# Single layers: a search on work function

We look for a crystal among 13 single layers with a work function of 6.1 eV. A deviation of up to 0.1 eV is accepted. Each candidate is calculated separately with VASP at the PBEsol level. Earlier calculations give the mean nearest-neighbour distance of each candidate. The table below lists them.

| candidate | mean nearest-neighbour distance (Å) |
|---|---|
| FeS | 2.1465 |
| ZrSn2Te4Se2 | 2.7975 |
| Cr3CoS4Br4 | 2.3433 |
| Zr2Hf2Te4Se3S | 2.6924 |
| NiO8F2 | 1.5798 |
| IrMoO4 | 2.0180 |
| Zr2Hf2Te3Se3S2 | 2.6551 |
| HfPbPBr | 2.6327 |
| NbSnTe4 | 2.8100 |
| NbSO | 2.2053 |
| V2FeO6 | 1.9066 |
| ZrHfV2Se5S3 | 2.4717 |
| Ti2PTe2 | 2.5720 |

We pick candidates using earlier results for single layers. In that group, a larger mean nearest-neighbour distance mostly means a smaller work function.

Candidate 1 is Zr2Hf2Te4Se3S. It gives 5.0 eV.

The result is below the target. The next candidate should have a smaller mean nearest-neighbour distance. We take NbSO, whose mean nearest-neighbour distance is 2.2053 Å, and get 6.1 eV.

This crystal matches the target within the tolerance. The search is done.